The band gap of LiF (rock salt) as a function of the pressure

At which pressure does the band gap of LiF (rock salt) reach 9.410 eV, within 0.060 eV? We answer this with LDA calculations in Elk 10.4.9. The structures used here come from a prior relaxation with PBEsol. We can run calculations at 0, 3, 6 and 12 GPa, and at no other settings.

The search begins at 0 GPa, with a result of 9.019 eV. Next came 6 GPa, which gave 9.697 eV. It was chosen because the first run, made at the outermost setting, had produced a value that was too low, leaving only the settings on one side. A linear estimate through the two most recent results points to about 3.5 GPa. At 3 GPa, the nearest setting available, we get 9.374 eV. With the result inside the tolerance around the target of 9.410 eV, the search is complete.